# Tuning the minimum direct gap of GaIn6P7 (R3m) by biaxial strain in the (0001) plane

The minimum direct gap of GaIn6P7 (R3m) is to be brought to 0.586 eV, within 0.004 eV, by choosing the biaxial strain in the (0001) plane. The calculations use CP2K 2026.2 with PBE+D4. All structures used here had first been relaxed with PBEsol. Calculations can be done at -2.4, -1.6, -0.8 and 0 % and at no other setting.

The first value, obtained at -1.6 %, is 0.569 eV.
Too low as it stands, the result leaves the direction open, so a second run is made at -0.8 %, giving 0.540 eV.
A linear estimate from the last two runs puts the target at about -2.07 %. The nearest available setting, -2.4 %, gives 0.587 eV.
This is within the tolerance, and the search ends.